## How the thickness of a film with (110) faces sets the band gap of SrCaSbI (P4/mmm)

This section asks which thickness of a film with (110) faces gives SrCaSbI (P4/mmm) a band gap of 0.23 eV, within 0.03 eV. Each run is a PBEsol calculation in GPAW. We can run calculations at 6.6, 9.9, 13.2 and 16.5 Å, and at no other settings.

At 6.6 Å, the starting point, the result is 0.81 eV.

With the first run already at an end of the range and its value too high, there was just one direction left to go. Moving that way to 9.9 Å gave 0.42 eV.

The step helped, though not enough. Continuing to 13.2 Å gives 0.33 eV.

Going the right way, but not yet far enough, we take the next run at 16.5 Å and obtain 0.22 eV.

That is within the tolerance, so the search stops here.